We search 12 films with (001) faces for an ionisation energy of 7.4 eV, within 0.1 eV, running PBEsol in the unnamed code for one candidate at a time. Earlier calculations give the following values of mean nearest-neighbour distance for the candidates:

| candidate | crystal structure | film | mean nearest-neighbour distance (Å) |
|---|---|---|---|
| Li2O(001) | Pnma | 11.7 Å | 1.90 |
| ThS2(001) | Pnma | 8.6 Å | 2.76 |
| ZnMoO4(001) | P2/c | 7.3 Å | 1.82 |
| TiO2(001) | Pnma | 18.0 Å | 1.83 |
| GaInO3(001) | C2/m | 11.8 Å | 1.89 |
| ZrSiO4(001) | I4_1/a | 10.5 Å | 1.73 |
| Zn2CuAs2O8(001) | P-1 | 18.8 Å | 1.75 |
| BaMoO4(001) | I4_1/a | 12.6 Å | 1.93 |
| GdGaO3(001) | C2/m | 17.3 Å | 1.95 |
| ZrO2(001) | Pnma | 19.4 Å | 1.99 |
| PbS(001) | rock salt | 11.8 Å | 2.73 |
| NaSb(001) | P2_1/c | 16.4 Å | 3.03 |

Among films with (001) faces, a larger mean nearest-neighbour distance has mostly gone with a lower ionisation energy in earlier results, and this guides which candidate we try. Candidate one: Li2O(001). Result: 3.8 eV. Because the result is too low, ZrSiO4(001) is calculated next. Its mean nearest-neighbour distance of 1.73 Å is smaller, and it yields 7.4 eV. This crystal meets the target, and the search ends after two runs.